Finding the wanted band gap among crystals that contain cadmium

Goal: among 10 crystals that contain cadmium, one with a band gap of 2.4 eV, within 0.1 eV. The band gap is calculated per candidate with AM05 in Quantum ESPRESSO. These calculations start from structures relaxed with PBEsol.

The mean atomic mass of every candidate is already known and is listed below.

| candidate | structure | mean atomic mass (u) |
|---|---|---|
| Cd3Te2Se | P3m1 | 112 |
| CdSnO3 | R-3 | 56 |
| In2CdSe4 | I-4 | 94 |
| Cd3SnO | Pm-3m | 94 |
| Mg2CdS3 | I-4m2 | 43 |
| Cd3Se2S | I-4m2 | 88 |
| MnZnCdSe3 | Imm2 | 78 |
| BeCd4Te5 | R3m | 110 |
| ZnCdSe2 | P3m1 | 84 |
| CdCO3 | R-3c | 34 |

Within crystals that contain cadmium, earlier results show that the band gap is mostly smaller when the mean atomic mass is higher. Candidates are chosen with this in mind.

For MnZnCdSe3, the first candidate, the calculation gives 0.3 eV.

The result falls short of the target. We pick a crystal with a lower mean atomic mass, CdCO3 at 34 u, and obtain 2.8 eV.

A straight line through the last two results puts the target at a mean atomic mass of about 41 u. Of those left, Mg2CdS3 comes nearest (43 u), and it gives 2.4 eV.

This crystal is the one that was looked for, and the search ends.